## Tuning the mean nearest-neighbour distance of CaInSb (R3m) by share of Sb replaced by As

This search varies the share of Sb replaced by As for CaInSb (R3m). The target is a mean nearest-neighbour distance of 2.91 Å, give or take 0.01 Å. The calculations use PBEsol in the unnamed plane-wave code. The runs are limited to 0, 25, 50, 75 and 100 %.

A run at 100 % comes first. It gives 2.83 Å. The first run sat at the edge of the available settings. Its value came out too low. All remaining candidates lie on one side, and 75 % is next. It yields 2.86 Å. The last two runs, joined by a straight line, hit the target near 33 %. The closest available setting is 25 %, which gives 2.91 Å. This is close enough to the target of 2.91 Å. The search is complete.